Calculations with PBEsol in VASP were made for one candidate after another, to find among 9 crystals of two elements one with a maximum zone-centre phonon frequency without LO shift of 124.2 cm⁻¹ within 5.0 cm⁻¹. For all candidates, the mean atomic mass had been known in advance:

| candidate | structure | mean atomic mass (u) |
|---|---|---|
| Mg2Pd | antifluorite | 52 |
| Co3Ni | P4/mmm | 59 |
| Zr3Au | Pm-3n | 118 |
| BaSn | Cmcm | 128 |
| Cs2Se3 | Cmc2_1 | 101 |
| Li3P | P6/mmm | 13 |
| Cu2Ag | P4/nmm | 78 |
| InAu3 | Fm-3m | 176 |
| CoSn2 | I4/mcm | 99 |

Since earlier results for crystals of two elements had mostly paired a higher mean atomic mass with a lower maximum zone-centre phonon frequency without LO shift, this relation was used to pick the next candidate. The first candidate, Zr3Au, gave a maximum zone-centre phonon frequency without LO shift of 241.8 cm⁻¹. This was too high, so a crystal with a higher mean atomic mass came next: InAu3, with 176 u. It gave 124.9 cm⁻¹. This was the crystal that had been looked for, and the search ended.